**Crystals of space group Pm: search for a set formation energy**

Which of 12 crystals of space group Pm had a formation energy of -0.7975 eV/atom, to within 0.0500 eV/atom, was determined by calculating one candidate at a time with PBEsol in VASP 6.6.1. The volume per atom of each candidate was known from earlier calculations and is listed in the table below.

```
candidate     volume per atom (Å³)
ZrZnAl2N4                    11.94
Cd3CuSn2O8                   12.37
Li4H8BrCl3O4                 11.11
ZrCo2NiGe4                   14.48
NiIr3Si4                     13.68
Ti4IrW3Si8                   14.12
AlIn3As2N2                   18.90
La3Y3Ta2O14                  13.75
ZrHfPdSi                     17.90
GaIn3As2P2                   25.40
Si3Pb3N8                     13.87
V2NiPt5Si8                   14.20
```

Among crystals of space group Pm, a larger volume per atom had mostly gone with a higher formation energy in earlier results, and the candidates were chosen accordingly.

The first candidate was Cd3CuSn2O8, with a formation energy of -1.2732 eV/atom. The value lay below the target. ZrCo2NiGe4, with a larger volume per atom of 14.48 Å³, was calculated next and gave -0.2880 eV/atom. A straight line through the last two results put the target at a volume per atom of about 13.39 Å³. Of the remaining candidates, NiIr3Si4 (13.68 Å³) came nearest and gave -0.7086 eV/atom. After three runs, the search was closed with no crystal found. The guiding rule and the earlier results placed the volume per atom of the wanted crystal between 12.37 Å³ and 13.68 Å³. No candidate left to try lay in this interval. The nearest value obtained was -0.7086 eV/atom, for NiIr3Si4.